Thickness of a film with (11-20) faces as a control on the minimum direct gap of CdTe (wurtzite)

Using r2SCAN in GPAW, the thickness of a film with (11-20) faces is varied until the minimum direct gap of CdTe (wurtzite) lies within 0.020 eV of 2.072 eV. Runs are possible at 6.9, 9.2, 11.5 and 13.8 Å only, so the answer has to be one of these settings.

With the setting at 11.5 Å, the first result is 1.928 eV. Since the value is below the target and a single run gives no direction, a second run follows at 6.9 Å, giving 2.247 eV. The target lies between the results at 6.9 Å and 11.5 Å, so the next run is at 9.2 Å, between them. It gives 2.083 eV. That result lies close enough to 2.072 eV, so no further run is needed.